# Search among crystals that contain molybdenum for a specified mean nearest-neighbour distance

The aim is to identify which of 11 crystals that contain molybdenum has a mean nearest-neighbour distance of 2.15 Å, within 0.02 Å. The mean nearest-neighbour distance is calculated for one candidate at a time with r2SCAN in the unnamed code.

Known values of the mean atomic mass for all candidates are given in the following table.

```
candidate	mean atomic mass (u)
Ti2NbMoN4 (Cmmm)	42.6
PtIrWMo (Pmmm)	166.8
Ti2NiMo (P4/mmm)	62.6
RuMo (R-3m)	98.5
WMoSe6 (P4/n)	94.2
AgPtW3Mo3 (Pmmm)	142.8
TaMo3 (Fm-3m)	117.2
Ta2WMoC4 (Amm2)	86.2
NiMoP2 (P6_3/mmc)	54.1
MoSi2 (P6_222)	50.7
TiTa4Mo (C2/m)	144.6
```

For crystals that contain molybdenum, earlier results indicate that the mean nearest-neighbour distance is mostly larger where the mean atomic mass is higher. The candidates are chosen on this basis.

A first calculation for RuMo gave a mean nearest-neighbour distance of 2.74 Å. As the last result is too high, Ti2NbMoN4, with a lower mean atomic mass (42.6 u), was calculated next and gave 2.15 Å. With this result inside the tolerance, the search among the crystals was concluded after two runs.